We want the pressure at which RbLiTa2O6 (Fm-3m) has a density of 7.26 g/cm³. A deviation of up to 0.02 g/cm³ is acceptable. The calculations use AM05 in SIESTA. Only the settings 0, 2.5, 5, 7.5 and 10 GPa are open to us.

At 2.5 GPa, the first run yields 7.35 g/cm³. So far the value is too high. We know that pressure raises the density. The search therefore moves to 0 GPa. The result is 7.26 g/cm³. The target was 7.26 g/cm³. This result lies within the tolerance, so we stop after two runs.